The task is to find which of 12 crystals that contain chlorine has a mean nearest-neighbour distance of 2.618 Å, within 0.040 Å. The mean nearest-neighbour distance is calculated for one candidate at a time, with PBEsol in the unnamed code.

The table below gives the mean atomic mass of each candidate, which is already known.

```
candidate,mean atomic mass (u)
LiNbCl3 (P6_3/mmc),41
Cs2TeCl6 (Fm-3m),67
NaScNCl (R3m),29
Ni3Sb2PCl (C2),69
La5Pb3Cl (P6_3/mcm),150
Cs2InCuCl6 (Fm-3m),66
CsK3I2Cl2 (I4/mmm),72
Li2TaNbN2Cl2 (P3m1),48
VCl2 (fluorite),41
CsCuBrCl2 (Cmcm),69
Cs2TiBr3Cl3 (R3m),73
ScBr2Cl (Pm),60
```

Within crystals that contain chlorine, those with a higher mean atomic mass have in earlier results mostly shown a larger mean nearest-neighbour distance, so the mean atomic mass serves as a guide when choosing among the candidates. Beginning with Cs2TiBr3Cl3, we find a mean nearest-neighbour distance of 2.693 Å. Since the result is above the target, we turn to a crystal with a lower mean atomic mass, namely Cs2InCuCl6 (66 u). It gives 2.709 Å. Contrary to the rule of thumb, Cs2InCuCl6 takes us further from the target. The mean atomic mass evidently does not decide everything, and we go on from here. Since the result is above the target, we turn to a crystal with a lower mean atomic mass, namely Li2TaNbN2Cl2 (48 u). It gives 2.226 Å. The linear estimate from the last two results is a mean atomic mass of roughly 63 u. Among those left, ScBr2Cl, at 60 u, is nearest, and its calculation gives 2.595 Å. This crystal satisfies the target of 2.618 Å, which ends the search.